Finding the biaxial strain in the (001) plane at which Sr2TiSnO6 (Fm-3m) has the desired density

This search concerns Sr2TiSnO6 (Fm-3m): which biaxial strain in the (001) plane brings its density to 5.575 g/cm³, within 0.020 g/cm³? Each run is a calculation with PET-MAD-S 1.6 in UPET. Runs can be carried out at the following settings only: -2, -1, 0, +1 and +2 %.

The search begins at 0 %, with a result of 5.737 g/cm³.

The value obtained is too high. Physically, stretching a crystal usually lowers its density. The search accordingly proceeds to +2 %, with a result of 5.575 g/cm³.

This value meets the tolerance, and no further runs are needed.